Finding the biaxial strain in the (10-10) plane that gives GaS (R-3m) a chosen volume per atom

Our target is a volume per atom of 21.54 Å³ for GaS (R-3m), with a tolerance of 0.07 Å³. The setting we vary is the biaxial strain in the (10-10) plane, and each run uses r2SCAN+D3(BJ) in VASP. Only the settings -2, -1, 0, +1 and +2 % can be used for runs.

Our first setting is +2 %. The result is 22.20 Å³. So far the result is too high, and stretching a crystal usually gives it more volume. The search therefore moves to 0 %, on the side that corrects this, and obtains 21.50 Å³. The result is within the tolerance, which ends the search.